## Matching a target surface energy among films that contain indium

Calculations with PBE, run in Quantum ESPRESSO, are made one candidate at a time to find which of 13 films that contain indium reaches a surface energy of 0.5 J/m², within 0.1 J/m². The mean nearest-neighbour distance of each candidate is known from earlier calculations and is listed below.

```
candidate,crystal structure,film,mean nearest-neighbour distance (Å)
AlInO3(010),Cc,6.1 Å,1.80
ScAlInN3(11-20),P3m1,4.7 Å,2.08
InAgAu3(11-20),P3m1,6.9 Å,2.78
In2SbP(11-20),P3m1,8.9 Å,2.63
YAl2InN4(11-20),P3m1,5.1 Å,1.93
In4Au(110),Ccce,8.6 Å,2.83
InNi2Bi(100),Pmn2_1,6.1 Å,2.58
AgInTe2(11-20),R3m,7.0 Å,2.76
InTe(001),rock salt,6.3 Å,3.05
CsInI2(10-10),P-3m1,9.0 Å,3.42
AlInSbAs(11-20),R3m,8.8 Å,2.57
Ga3In2P5(010),Cm,6.0 Å,2.41
GaInSe2(110),P4/mmm,5.8 Å,2.76
```

For films that contain indium, earlier results suggest that the mean nearest-neighbour distance and the surface energy tend to move in opposite directions. Candidates with a larger mean nearest-neighbour distance are therefore expected to have a lower surface energy.

The first candidate is Ga3In2P5(010), and its surface energy comes out as 0.7 J/m². The result lies above the target. The next candidate therefore has a larger mean nearest-neighbour distance: AlInSbAs(11-20), at 2.57 Å, which gives 0.5 J/m². With this result, the search has found its crystal after two runs.